**Finding the pressure that gives Mg3BiAs2P (P-6m2) a wanted volume per atom**

The question here concerns Mg3BiAs2P (P-6m2): what pressure brings its volume per atom to 28.52 Å³, give or take 0.06 Å³? Calculations with PBEsol, carried out in VASP, provide the answer. For this question we are restricted to runs at 0, 0.5, 1, 1.5 and 2 GPa.

A first calculation at 0 GPa returns 29.13 Å³. The result up to this point is too high. It is known that pressure lowers the volume per atom, so the setting has to be shifted accordingly, and with 0.5 GPa the calculation gives 28.80 Å³. Drawing a straight line through the two latest results, we expect the target near 0.92 GPa. We therefore run at 1 GPa, the closest setting available, and obtain 28.50 Å³. That is within the tolerance around the target of 28.52 Å³, which brings the search to an end.